Target: an ionisation energy of 5.816 eV, within 0.050 eV. Candidates: 12 films with (11-20) faces that contain sulfur. Each is calculated in turn with PBEsol in VASP. The crystal structures were relaxed beforehand with PBE.

Known values of the band gap, from earlier calculations:

```
candidate	crystal structure	film	band gap (eV)
CdPbTeS(11-20)	R3m	8.5 Å	1.739
Hg2SeS(11-20)	P3m1	8.7 Å	0.853
LiScS2(11-20)	R-3m	7.4 Å	1.952
KTiS2(11-20)	R-3m	3.7 Å	0.237
CdPbSeS(11-20)	R3m	8.3 Å	1.398
Li2Ga2Se3S(11-20)	–	8 Å, S at the surface	1.357
Al2CS(11-20)	R-3m	6.4 Å	0.436
KScTeS(11-20)	R3m	8.1 Å	1.575
NaLiAl2S4(11-20)	P3m1	9.6 Å	2.253
CdS(11-20)	wurtzite	8.4 Å	1.781
Pb2SeS(11-20)	R-3m	8.6 Å	1.218
Zn3TeSeS(11-20)	P3m1	8.2 Å	1.742
```

Earlier results for films with (11-20) faces that contain sulfur show that those with a larger band gap mostly have a higher ionisation energy. This guides the choice of candidate.

Starting with CdPbSeS(11-20) gives 5.015 eV. That is too low, so the next candidate has a larger band gap: LiScS2(11-20), at 1.952 eV. It gives 5.520 eV. Since the value is too low, NaLiAl2S4(11-20) is tried next for its larger band gap of 2.253 eV. It gives 5.795 eV. This crystal meets the target of 5.816 eV, and the search ends after three runs.